You want to know what share of Si replaced by Sn brings the density of SiC (zinc blende) to 5.51 g/cm³, give or take 0.20 g/cm³. I find out with LDA in GPAW 26.7.0. The available runs cover 0, 25, 50, 75 and 100 %, with nothing in between.

Starting at 100 %, I get a value of 7.02 g/cm³. The first run was made at an extreme of the available settings, and the value obtained was too high. Only the settings on one side therefore remain, and 75 % is taken next. It gives 6.43 g/cm³. A straight line through the last two runs reaches the target at about 36 %. The nearest setting available is 25 %, and it gives 4.59 g/cm³. The linear estimate from the last two runs puts the target at about 50 %. At 50 %, the closest setting I can use, the value is 5.63 g/cm³. That result is close enough to 5.51 g/cm³, and the search ends after four runs.